An elastic constant C13 of 42 GPa is wanted, within 3 GPa. The candidates are 10 crystals of space group R-3m. Each is calculated in turn, with PET-MAD-S 1.6 in UPET 0.3.1.

Values of volume per atom from earlier calculations are available for all candidates. They are shown here.

| candidate | volume per atom (Å³) |
|---|---|
| SrPbF4 | 16.796 |
| HfGe5N8 | 10.486 |
| KNaI2 | 38.320 |
| ScGaP2 | 17.982 |
| ScAl2GaN4 | 9.248 |
| GaAlN2 | 8.781 |
| TiSn3S8 | 22.868 |
| Li4InAuSn2 | 17.956 |
| NaSbF4 | 14.132 |
| Hg2AsI | 27.730 |

The choice is guided by earlier results for crystals of space group R-3m. In these, a larger volume per atom mostly went with a lower elastic constant C13.

1. The first choice is HfGe5N8, with a result of 104 GPa.
2. Too high a value is found. Next comes TiSn3S8, whose volume per atom is larger, at 22.868 Å³. The result is 23 GPa.
3. The target is placed at a volume per atom of about 19.964 Å³ by a straight line. The nearest candidate left is ScGaP2, with 17.982 Å³. It gives 67 GPa.

Among the untried candidates, none has a volume per atom between 17.982 Å³ and 22.868 Å³. This interval is where the wanted crystal is expected, given the results so far and the search rule. The search is therefore ended without a hit. The closest value was 23 GPa, for TiSn3S8.